We search 8 crystals that contain sulfur for one whose minimum direct gap equals 0.879 eV within 0.050 eV. Each candidate in turn gets a calculation with G0W0@PBE in VASP. The crystal structures come from an earlier relaxation with PBE+D3(BJ). The table below lists the mean atomic mass of each candidate, which is already known:

| candidate | structure | mean atomic mass (u) |
|---|---|---|
| Hf3Se5S | P3m1 | 106.93 |
| Mo4TeSeS6 | Pm | 65.23 |
| Al4Se3S | P3m1 | 47.11 |
| CdS | wurtzite | 72.23 |
| Bi2S3 | R-3m | 102.83 |
| ScBiTe2S | R3m | 108.24 |
| HfS2 | Pa-3 | 80.87 |
| ZrPtSe2S2 | P2/m | 84.73 |

Earlier results for crystals that contain sulfur guide the search. In these crystals, the minimum direct gap is mostly smaller when the mean atomic mass is higher. The first candidate, ZrPtSe2S2, gives 1.216 eV. Too high, so we pick a crystal with a higher mean atomic mass, namely Bi2S3 at 102.83 u. It yields 0.861 eV. So the search ends here, with the crystal it looks for.